**Finding the biaxial strain in the (001) plane that gives LuScBr2O2 (P4mm) a target minimum direct gap**

We look for the biaxial strain in the (001) plane that brings the minimum direct gap of LuScBr2O2 (P4mm) to 3.82 eV, with a tolerance of 0.01 eV. Each run uses PBE+D3(BJ) in VASP 6.6.1. Only the settings -3.6, -2.4, -1.2 and 0 % are available for runs.

A first calculation at −2.4 % gives 3.95 eV. Too high, and with only one point you cannot tell the direction. The next run, at −1.2 %, gives 3.91 eV. The last step went the right way but not far enough, so the next run goes further, to 0 %. It gives 3.82 eV. With this result the search is complete.